Calculations with GLLB-SC, done in GPAW, are used to find the biaxial strain in the (11-20) plane at which the minimum direct gap of LiO (P6_3/mmc) comes to 4.40 eV, within a tolerance of 0.01 eV. Structural relaxation was done beforehand, with r2SCAN. For reference, the available settings are -1, 0, +1 and +2 %, and no others.

A first run is made at +2 %. The result is 4.30 eV.

Since the first run already used the outermost setting and fell short, only one side of the range is left to try. With 0 %, the value comes out at 4.40 eV.

With this, the target of 4.40 eV is reached within the tolerance, and no further runs are needed.